Which of 9 crystals of space group R3c has a band gap of 3.522 eV, within 0.090 eV? This was determined by calculating the band gap of one candidate at a time in GPAW with WC.

From earlier calculations, volume per atom is available for every candidate and is given in the table below.

| candidate | volume per atom (Å³) |
|---|---|
| ScAlO3 | 9.802 |
| HfZnO3 | 11.515 |
| NaTaO3 | 11.931 |
| AlGaO3 | 9.268 |
| ZnGeO3 | 9.603 |
| AlInS3 | 19.284 |
| SiPbS3 | 26.616 |
| ScGaO3 | 10.711 |
| NaNbO3 | 11.931 |

Since earlier results for crystals of space group R3c show that a smaller band gap is mostly found together with a larger volume per atom, the candidates were chosen accordingly.

1. The first candidate is ScAlO3, for which a band gap of 4.742 eV is obtained.
2. To bring the result down, AlInS3 was tried, having a larger volume per atom of 19.284 Å³. It gives 1.557 eV.
3. As the result is below the target, ScGaO3 was chosen next for its smaller volume per atom (10.711 Å³). This gives 3.752 eV.
4. The linear estimate based on the last two points gives a volume per atom of about 11.609 Å³. Among the candidates not yet calculated, HfZnO3 is closest at 11.515 Å³. It gives 3.522 eV.

This crystal is thus the one that was sought, found after four runs.